The task is to find the pressure at which IrMoSiGe (Pmm2) has a lattice parameter a of 3.0138 Å. A deviation of 0.0020 Å is allowed. Each run is a calculation with PET-OMAD-S, done in UPET. Only the following settings can be computed: 0, 3, 6 and 9 GPa.

We start at 0 GPa. The result is 3.0428 Å. We have a value that is too high. It is known that pressure usually shortens the lattice parameters. This points to 3 GPa as the next setting. That run gives 3.0284 Å.

By a linear estimate, the target is reached at about 6.0 GPa. We take 6 GPa, the nearest setting. The run gives 3.0149 Å. This value is close enough to the target of 3.0138 Å. The search stops here.